## Searching crystals that contain aluminium for a target transverse speed of sound

Goal of this workflow: among 12 crystals that contain aluminium, find one whose transverse speed of sound is within 0.080 km/s of 2.856 km/s. The candidates are calculated one at a time in MACE at the MACE-MPA-0 level. Earlier calculations give the volume per atom of all candidates, collected in the following table.

| candidate | volume per atom (Å³) |
|---|---|
| Al2GaInSb4 (Cm) | 31.30 |
| Al3GaGeSb2Te (Cm) | 28.59 |
| Al3InO6 (Pm) | 11.16 |
| Mg2Mn3AlSe8 (R-3m) | 23.07 |
| TiAl4W (Amm2) | 15.26 |
| AlGa2In3As4P2 (C222) | 25.57 |
| Al3InSe6 (Cm) | 24.22 |
| Al2PN (P-4m2) | 14.76 |
| LaAlO3 (R-3c) | 11.17 |
| Al7Ni (C2/m) | 15.30 |
| Al8CoNi4Ag (P2/m) | 13.80 |
| AlWS4 (Cmmm) | 19.21 |

For crystals that contain aluminium, earlier calculations suggest that as volume per atom rises, transverse speed of sound tends to fall. The choice of the next candidate follows this trend. To begin, we calculate Al2PN and obtain 4.346 km/s. Above target. Going to a larger volume per atom, we calculate Al3GaGeSb2Te (28.59 Å³) and get 2.349 km/s. Going by a straight line through the last two points, the target should sit at a volume per atom of about 25.08 Å³. The best match still available is AlGa2In3As4P2, with 25.57 Å³. Its result is 2.420 km/s. The result is below the target. Next is Mg2Mn3AlSe8, whose volume per atom is smaller at 23.07 Å³, and it comes out at 1.929 km/s. The rule of thumb did not hold for Mg2Mn3AlSe8, whose result moved away from the target. So volume per atom alone does not decide it. Since we fell short, the next choice is TiAl4W, with a smaller volume per atom of 15.26 Å³. Its result is 3.114 km/s. Drawing a straight line through the two latest results, we expect the target near a volume per atom of 16.96 Å³. The closest remaining candidate is Al7Ni (15.30 Å³), which gives 2.838 km/s. Since the value is within the tolerance, this is the crystal the search was meant to find.